### Worked exercise: searching crystals of space group P3m1 for a given longitudinal speed of sound

The task is to find, among 16 crystals of space group P3m1, one whose longitudinal speed of sound is 5.358 km/s to within 0.100 km/s. Each candidate is calculated in turn with MACE-MPA-0 in MACE.

To guide the search, we use the mean atomic mass of each candidate, which is already available:

| candidate | mean atomic mass (u) |
|---|---|
| NbVN | 53 |
| TaNbN | 96 |
| Ga3SbAs2 | 80 |
| Zr5Hf3N8 | 69 |
| TaNbAsP | 95 |
| Cd3Hg3SeS5 | 98 |
| HfTi2CN2 | 52 |
| BeCd5Se3S3 | 75 |
| CdSiTeC | 70 |
| ZrWN | 96 |
| MnNiPt | 103 |
| CoNi2Cu | 60 |
| In3SbAs2 | 103 |
| AlNiCu2 | 53 |
| Al3CoRh | 49 |
| ZnBeS2 | 35 |

For crystals of space group P3m1, earlier results suggest that the longitudinal speed of sound tends to be lower when the mean atomic mass is higher. We let this guide the search.

A calculation for Al3CoRh comes first and yields 6.574 km/s. The result is above the target. The next candidate should have a higher mean atomic mass, so we take Zr5Hf3N8 (69 u) and obtain 6.793 km/s. The value for Zr5Hf3N8 is further from the target than before. This shows that the mean atomic mass alone does not fix the result, and the search continues. Since the value is too high, we look for a higher mean atomic mass. TaNbAsP, at 95 u, gives 5.826 km/s. Too high. We therefore choose MnNiPt, whose mean atomic mass is higher (103 u), and find 4.372 km/s. Drawing a straight line through the last two points, we expect the target near a mean atomic mass of 98 u. The closest remaining candidate is Cd3Hg3SeS5, at 98 u, which yields 3.340 km/s. For Cd3Hg3SeS5 the result moved the wrong way. The mean atomic mass is a useful guide but not a complete one, so we continue. Since the value is too low, we look for a lower mean atomic mass. TaNbN, at 96 u, gives 5.409 km/s. The result fits the target of 5.358 km/s, so this is the crystal we wanted. In all, the search took six runs.